Calculations with r2SCAN, performed in VASP, are used to locate the pressure at which Sn3Te2Se (P-3m1) has a density of 6.78 g/cm³, within 0.04 g/cm³. Within this study, a crystal can be computed at 0, 2, 4 and 8 GPa only.

A first calculation at 0 GPa yields 6.28 g/cm³. It is well established that pressure raises the density. As the current result was too low, the setting 4 GPa was the sensible next choice, and it returned 6.75 g/cm³. The value is acceptably close to 6.78 g/cm³, and no further runs are required.